We want to know at which biaxial strain in the (0001) plane the density of AlInP2 (R3m) comes to 3.830 g/cm³, allowing 0.010 g/cm³ either way. LDA calculations in SIESTA will tell us. Keep in mind that runs exist for -4.5, -3, -1.5 and 0 % only.

The calculation at 0 % comes out at 3.746 g/cm³.

We move to -1.5 %, since the value so far is too low and stretching a crystal usually lowers its density. This run gives 3.827 g/cm³.

That meets the target of 3.830 g/cm³ within the tolerance, and the search ends.